Searching crystals that contain hafnium for a chosen band gap

Among 13 crystals that contain hafnium, we look for one whose band gap is 1.74 eV, give or take 0.20 eV, using mTASK in VASP to calculate one candidate after another. The structures themselves come from an earlier relaxation with r2SCAN. For each candidate, the table below gives its mean atomic mass, which is known beforehand.

```
candidate              mean atomic mass (u)
LiHfAlPd (F-43m)                         80
HfO2 (P2_1/c)                            70
Hf3TiO8 (P-43m)                          59
ZrHf3O8 (P-43m)                          63
HfVNi4 (Pmmn)                            77
HfZnCu2S4 (I-42m)                        62
Hf3SnO8 (P-43m)                          65
HfSnO4 (P2_1/c)                          60
HfRhSb (half-Heusler)                   134
HfSi2GeO8 (Pm)                           36
HfRhBi (half-Heusler)                   163
Ba2HfTiO6 (P4mm)                         60
HfRhP (half-Heusler)                    104
```

Within crystals that contain hafnium, earlier results link a higher mean atomic mass to a smaller band gap in most cases. That link steers the choice.

The first candidate is ZrHf3O8, with a band gap of 6.08 eV.

The value is above the target, so the next choice is HfRhSb, with a higher mean atomic mass of 134 u, and it gives 1.43 eV.

Since the result is too low, the search turns to HfRhP, whose mean atomic mass is lower at 104 u. Its result is 1.67 eV.

This is the crystal the search was looking for, found after three runs.